The target is a Fermi velocity of 7.98 ×10⁵ m/s for Li (fcc), within 0.01 ×10⁵ m/s. To find the biaxial strain in the (110) plane that gives it, runs with LDA in Elk were made. With PBEsol, the crystal structures had been relaxed prior to the calculations reported here. For this search, the permitted settings are 0, +1.2, +2.4 and +3.6 % and no others.

With the first setting, 0 %, the value is 7.81 ×10⁵ m/s. A value that is too low, from a first run at an extreme setting, leaves settings on one side only. Next in line was +1.2 %, which gave 7.85 ×10⁵ m/s. The last step went the right way but not far enough, so the next run is at +2.4 %, further on. It gives 7.92 ×10⁵ m/s. The last two runs, joined by a straight line, point to about +3.4 %. Taking the nearest setting, +3.6 %, gives 7.98 ×10⁵ m/s. The target of 7.98 ×10⁵ m/s is met within the tolerance, and no further runs are needed.